The mean nearest-neighbour distance of KMgH3 (cubic perovskite) as a function of biaxial strain in the (001) plane

Using PBE in ABINIT, we looked for the biaxial strain in the (001) plane at which the mean nearest-neighbour distance of KMgH3 (cubic perovskite) comes to 2.1857 Å, allowing a deviation of 0.0009 Å. The available runs are restricted to -0.75, 0, +0.75 and +1.5 %, and intermediate settings were not computed.

Starting at 0 %, we obtain 2.1789 Å. So far the result is too low. Because stretching a crystal usually moves its atoms apart, the search continued with +0.75 % and obtained 2.1822 Å.

A straight line through the last two runs reaches the target at about +1.55 %. The nearest available setting is +1.5 %, which gives 2.1860 Å. With this the target of 2.1857 Å is met within the tolerance, and the search is complete.